Calculations with LDA in SIESTA are made for one candidate after another, to find which of 9 crystals of space group R-3m that contain tellurium has a density of 6.79 g/cm³ within 0.20 g/cm³.

The table below gives the known mean atomic mass of every candidate.

```
candidate  mean atomic mass (u)
Bi2Te2Se                 150.43
Pt3Te4                   156.52
GeBi2Te4                 143.00
Pb2TeSe                  155.24
PbSb2Te4                 137.30
As4Te3                    97.50
PtTe                     161.34
As8Te9                   102.81
ZnBi2Te4                 141.96
```

Earlier results for crystals of space group R-3m that contain tellurium show that those with a higher mean atomic mass mostly have a higher density. This guides the choice of candidates.

1. Starting with As8Te9, the result is 6.49 g/cm³.
2. The value lies below the target. The next candidate has a higher mean atomic mass: ZnBi2Te4, at 141.96 u, which gives 7.83 g/cm³.
3. This is too high, so a crystal with a lower mean atomic mass is taken next: PbSb2Te4, whose mean atomic mass is 137.30 u. It gives 7.14 g/cm³.

The search ends here without a match. On the results so far and the rule guiding the search, the sought crystal should have a mean atomic mass between 102.81 u and 137.30 u, but none of the untried candidates falls in that range. The nearest result was that of As8Te9, at 6.49 g/cm³.